We require the pressure that brings the mean nearest-neighbour distance of TiCo6Mo (P-6m2) to 2.40 Å (tolerance 0.01 Å). Runs were made with VASP at the r2SCAN level. For this study, calculations are possible at 0, 4, 8 and 16 GPa and at no other setting.

The initial run was made at 0 GPa and gave 2.44 Å. With the current result too high, the search moves to 8 GPa, because pressure usually brings the atoms closer together. The new value is 2.42 Å. Drawing a straight line through the two most recent results puts the target near 16.0 GPa. At 16 GPa, the closest available setting, the result is 2.40 Å. This meets the target of 2.40 Å within tolerance. The search is complete after three runs.